This section shows how to search a set of 9 crystals of space group Pm that contain sulfur for an effective hole mass of 0.6 mₑ, within 0.1 mₑ. The effective hole mass of each candidate is calculated in turn with LDA in GPAW. The geometry of each crystal was fixed in advance by a relaxation with rev-vdW-DF2. We start from earlier calculations, which provide the minimum direct gap of each candidate. The following table summarizes them.

| candidate | minimum direct gap (eV) |
|---|---|
| Sn4Te2SeS | 0.625 |
| WMo3Te5S3 | 0.951 |
| Ge8Te2Se3S3 | 0.323 |
| Sn2Pb2Se3S | 0.761 |
| Ge3SnS4 | 1.096 |
| Ge2Sn2Te2SeS | 0.366 |
| W3MoSe3S5 | 1.278 |
| W2Mo2Te7S | 0.740 |
| Ge5Sn3Se5S3 | 0.690 |

Earlier results for crystals of space group Pm that contain sulfur show that those with a larger minimum direct gap mostly have a larger effective hole mass. We use this trend to guide our choice.

We begin with Sn4Te2SeS. Its effective hole mass comes out as 0.2 mₑ. Because this is too low, the next run is for Sn2Pb2Se3S, a crystal with a larger minimum direct gap (0.761 eV). It yields 0.4 mₑ. From a straight line through the last two results we estimate a minimum direct gap of about 0.897 eV. The best match among the remaining crystals is WMo3Te5S3 (0.951 eV), for which we find 2.1 mₑ. After three runs, the search can be brought to a close. The results so far, read together with the guiding rule, place the minimum direct gap of the wanted crystal between 0.761 eV and 0.951 eV. None of the candidates not yet tried lies in this interval. The nearest value obtained was that of Sn2Pb2Se3S, at 0.4 mₑ.